The question is which of 16 films with (11-20) faces has an electron affinity of 3.74 eV, within 0.07 eV. The electron affinity is calculated with HSE06 in VASP 6.6.1, one candidate at a time. The atomic positions and cell shapes had been optimized beforehand with PBEsol. Values of the band gap from earlier calculations are available for all candidates and are given in the table.

| candidate | crystal structure | film | band gap (eV) |
|---|---|---|---|
| Al2CS(11-20) | R3m | 6.9 Å | 1.91 |
| CuH(11-20) | wurtzite | 8.5 Å | 1.76 |
| NaLi5P2(11-20) | P3m1 | 10.8 Å | 1.84 |
| Al2PN(11-20) | P3m1 | 5.2 Å | 2.31 |
| Na3I2Br(11-20) | P-6m2 | 8.6 Å | 4.64 |
| Mg3ZnO4(11-20) | R-3m | 4.5 Å | 2.08 |
| Ge2TeS(11-20) | R3m | 4.0 Å | 1.45 |
| Ge2SnTe2Se(11-20) | P3m1 | 8.3 Å | 0.99 |
| Mg3Te2S(11-20) | P-3m1 | 6.0 Å | 0.68 |
| LiCuBrCl(11-20) | P3m1 | 3.9 Å | 4.13 |
| AlAs(11-20) | wurtzite | 8.0 Å | 2.35 |
| Mg3P2(11-20) | P-3m1 | 12.4 Å | 1.62 |
| SnPbTeS(11-20) | R3m | 6.5 Å | 0.69 |
| GaInAsP(11-20) | R3m | 4.1 Å | 2.43 |
| AlGaInAs3(11-20) | P3m1 | 4.1 Å | 2.35 |
| Al3In2P5(11-20) | R3m | 8.0 Å | 2.02 |

In earlier results for films with (11-20) faces, the electron affinity mostly falls as the band gap rises, and this relation guided which candidate came next.

Starting with AlAs(11-20), the calculation gives an electron affinity of 3.63 eV.

As the value is below the target, Mg3ZnO4(11-20) is chosen next for its smaller band gap of 2.08 eV, and it gives 3.17 eV.

The result for Mg3ZnO4(11-20) moved away from the target, contrary to the rule of thumb, which shows that the band gap is not the only factor. Since the value falls short of the target, the next candidate is Ge2SnTe2Se(11-20), whose band gap is smaller at 0.99 eV. Its result is 3.94 eV.

A straight line through the last two results puts the target at a band gap of about 1.27 eV. Of the remaining candidates, Ge2TeS(11-20) comes closest with 1.45 eV, and it gives 3.76 eV.

Its result meets the target of 3.74 eV within the tolerance, which identifies it as the crystal sought.